We want to find the biaxial strain in the (001) plane at which the volume per atom of Li2BiAsF12 (P-1) reaches 13.733 Å³, within 0.020 Å³. We answer this with calculations using SevenNet-l3i5 in SevenNet. The runs are limited to -0.8, 0, +0.8 and +1.6 %.

The first run is at 0 %. It gives 13.886 Å³.

It is known that stretching a crystal usually gives it more volume. The current value is too high, so the next setting was -0.8 %. This run gave 13.735 Å³.

With -0.8 % we get 13.735 Å³, which meets the target. The search is finished after two runs.